Finding the biaxial strain in the (001) plane that gives CsSnBr3 (cubic perovskite) the band gap I want

The aim is to locate the biaxial strain in the (001) plane for which the band gap of CsSnBr3 (cubic perovskite) comes to 1.10 eV within 0.01 eV, using HSE06 in PySCF. These calculations start from structures that had already been relaxed with PBEsol. The choice is restricted to 0, +0.8, +1.6 and +2.4 %, since those are the only settings at which runs can be made.

The search begins at +0.8 %, which gives 1.14 eV.

That is too high, and since a single run does not show which way to go, a second run was made at +1.6 %, giving 1.18 eV.

A linear estimate from the last two results points to roughly 0.00 %. Running at 0 %, the nearest setting to that, gives 1.10 eV.

That meets the target within the tolerance, so we can stop here.